# Search among crystals that contain silver for a target elastic constant C12

The question is which of 14 crystals that contain silver has an elastic constant C12 of 72.3 GPa, within 6.0 GPa. The elastic constant C12 is calculated with PET-OMAD-S in UPET, one candidate at a time. Earlier calculations give the formation energy for every candidate. The table lists them.

| candidate | formation energy (eV/atom) |
|---|---|
| Ta2Al5Ag (P4/mmm) | -0.13 |
| AgMo (P4/nmm) | 0.39 |
| Li4AgCl5 (R-3m) | -1.57 |
| MgInAg2 (Heusler) | -0.18 |
| LiIn2AgSe4 (I-4) | -0.60 |
| CdAg2GeTe4 (I-42m) | -0.10 |
| NaAgHgTe2 (P-4m2) | -0.26 |
| Cu2AgPt (R-3m) | -0.02 |
| ScGaAg2 (Heusler) | -0.33 |
| LiAl2Ag2 (P4/nmm) | -0.01 |
| AlAgSiTe4 (I-4) | -0.18 |
| CuAg3Ru4 (R-3m) | 0.52 |
| SrZn2Ag2 (I4/mmm) | -0.20 |
| Na2InAgP2 (P-4m2) | -0.25 |

For crystals that contain silver, earlier results link the formation energy to the elastic constant C12. A higher formation energy mostly means a higher elastic constant C12. Candidates are chosen accordingly.

First, SrZn2Ag2 is tried. Its elastic constant C12 is 28.0 GPa.

Since the value is too low, LiAl2Ag2 follows. Its formation energy of -0.01 eV/atom is higher. The calculation gives 77.7 GPa.

Its value meets the target of 72.3 GPa within the tolerance. The search stops with this crystal.